This section identifies which of 10 films that contain silicon has a work function of 4.46 eV, within 0.02 eV. We calculated candidates one by one with PBEsol in GPAW.

Earlier calculations provide the mean nearest-neighbour distance for all candidates. The table lists them.

| candidate | crystal structure | film | mean nearest-neighbour distance (Å) |
|---|---|---|---|
| TiIrSi2(010) | Pmc2_1 | 13.9 Å | 2.40 |
| Mn2SiGe(100) | P2_1 | 9.1 Å | 2.35 |
| MoSiC2(11-20) | R3m | 7.7 Å | 1.89 |
| Ti2ZnSi(110) | Pmmm | 6.7 Å | 2.67 |
| Ta3SiGe5(001) | C2 | 13.4 Å | 2.62 |
| SiGeC(010) | Imm2 | 6.9 Å | 2.00 |
| TaSiAs(0001) | – | 9 Å, As at the surface | 2.59 |
| NiSi(010) | Pmmn | 8.2 Å | 2.31 |
| Fe3Si(110) | Fm-3m | 7.8 Å | 2.39 |
| W3Si5Ge(010) | Fmm2 | 13.7 Å | 2.54 |

Earlier results for films that contain silicon show that those with a larger mean nearest-neighbour distance mostly have a smaller work function. We used this to guide the choice.

1. We began with Fe3Si(110), which gives 4.91 eV.
2. The result exceeds the target. Ti2ZnSi(110), with its larger mean nearest-neighbour distance of 2.67 Å, gives 4.34 eV.
3. A straight line through the last two results puts the target at a mean nearest-neighbour distance of about 2.61 Å. Of the remaining candidates, Ta3SiGe5(001) comes nearest (2.62 Å). It gives 4.43 eV.
4. The linear estimate for the mean nearest-neighbour distance is 2.60 Å. Among those left, TaSiAs(0001) is closest, at 2.59 Å. Its value is 4.47 eV.

This crystal meets the target of 4.46 eV, and the search ends.